Searching crystals of space group Cm that contain selenium for a target transverse speed of sound

Which of 10 crystals of space group Cm that contain selenium has a transverse speed of sound of 1.258 km/s, to within 0.050 km/s? We calculate the transverse speed of sound one candidate at a time with PET-MAD-S 1.6 in UPET. Each candidate's mean atomic mass is available in advance, as listed below.

```
candidate       mean atomic mass (u)
Zn6Te5Se                        92.4
Zn4HgSe2S3                      71.6
Zn2AlAgSe3S                     66.8
Zn2Cd3Se2S3                     72.2
Al4Cd2Se5S3                     58.8
Cd5HgTeSe5                     107.1
Mg2ZnSeS2                       42.8
Hg4TeSe3                       145.9
Sn2Pb4TeSe2S3                  120.7
Cd3HgPb2Te4Se2                 135.0
```

Earlier results for crystals of space group Cm that contain selenium show that those with a higher mean atomic mass mostly have a lower transverse speed of sound. This guides the choice of candidates.

We start with Zn2Cd3Se2S3, which gives 2.064 km/s. This is too high, so we go to a crystal with a higher mean atomic mass: Sn2Pb4TeSe2S3, whose mean atomic mass is 120.7 u. It gives 1.616 km/s. The result is above the target. Next is Hg4TeSe3, with a higher mean atomic mass of 145.9 u, which gives 1.135 km/s. From the last two results, a linear estimate suggests a mean atomic mass of about 139.5 u. We take Cd3HgPb2Te4Se2, the nearest remaining crystal at 135.0 u, and get 1.337 km/s. The search ends here without a match. Going by the results so far and the rule that guided the search, the crystal we want should have a mean atomic mass between 135.0 u and 145.9 u, but none of the candidates we have not yet tried falls in that range. The closest result was that of Cd3HgPb2Te4Se2, at 1.337 km/s.